Here we look for a crystal with a mean nearest-neighbour distance of 2.828 Å, within 0.030 Å, among 13 crystals of space group R-3m. One candidate at a time is calculated with r2SCAN using VASP. As a starting point, the known mean atomic mass of every candidate is listed in the table below.

| candidate | mean atomic mass (u) |
|---|---|
| Al2CdSO3 | 35 |
| Ca2HgB2O6 | 36 |
| CdPb3Te2Se2 | 143 |
| VGaSe2 | 70 |
| NaInS2 | 50 |
| VGaO2 | 38 |
| Zr3Hf2C5 | 69 |
| Hf3Nb2N5 | 79 |
| RuMo | 99 |
| CuSn | 91 |
| Al2FeCo4Mo | 55 |
| TiW | 116 |
| ZrTiS4 | 45 |

What do earlier results for crystals of space group R-3m tell us? Mostly, a higher mean atomic mass goes together with a larger mean nearest-neighbour distance, and we will let this guide the choice.

We begin with VGaO2. Its calculated mean nearest-neighbour distance is 2.009 Å. That falls short, so the next candidate is TiW, with a higher mean atomic mass of 116 u. Its result is 2.848 Å. That value is close enough to the target of 2.828 Å, and this crystal is the one the search was after. It took two runs.